For SiO2 (P3_221), we vary the biaxial strain in the (0001) plane and calculate the volume per atom with non-SCC DFTB in DFTB+ until it meets 12.6 Å³, within 0.1 Å³. We can run calculations only at -2.4, -1.2, 0, +1.2 and +2.4 %.

At 0 %, the first calculation yields 12.3 Å³.

Because stretching a crystal usually gives it more volume, a result that is too low points to +1.2 % as the next setting. That run gives 12.6 Å³.

That is within the tolerance, which ends the search after two runs.